Here we're looking for the biaxial strain in the (001) plane that gives TiO2 (rutile) a maximum zone-centre phonon frequency without LO shift of 760.8 cm⁻¹, within 2.0 cm⁻¹. The calculations are done with WC in SIESTA. The runs are limited to 0, +0.75, +1.5 and +2.25 %, with nothing in between.

The first run, at 0 %, gives 804.2 cm⁻¹. Here the first run already used the outermost setting and landed too high. With only one side left to try, we take +0.75 %, and the result is 791.4 cm⁻¹. A linear estimate based on the last two runs says about +2.54 %. The nearest setting we have is +2.25 %, giving 759.5 cm⁻¹. This is close enough to 760.8 cm⁻¹, within the tolerance, so the search is done after three runs.